## Finding the share of Te replaced by Se that gives BeTe (zinc blende) a target refractive index

The question is at which share of Te replaced by Se the refractive index of BeTe (zinc blende) reaches 2.70, within 0.01. I answered it with PBEsol calculations in Quantum ESPRESSO 7.5. For this one, runs can be done at 0, 25, 50, 75 and 100 % and nowhere in between.

A first calculation at 75 % comes out at 2.56. Too low, but a single run doesn't show the trend. A second run at 25 % gives 2.70. That is within the tolerance, so the search stops here.